Which pressure gives HfFe2 (P6_3/mmc) a lattice parameter c of 7.89 Å, within 0.01 Å? Runs with PBE in VASP 6.6.1 are used to find it. Runs are available only at 0, 5, 10 and 15 GPa.

The first run, at 0 GPa, gives 8.02 Å. The last result was too high. The next setting was chosen on the side indicated by a known effect. That effect is that pressure usually shortens the lattice parameters. With 10 GPa, the value is 7.89 Å. The search finished after two runs. The last result is within the tolerance.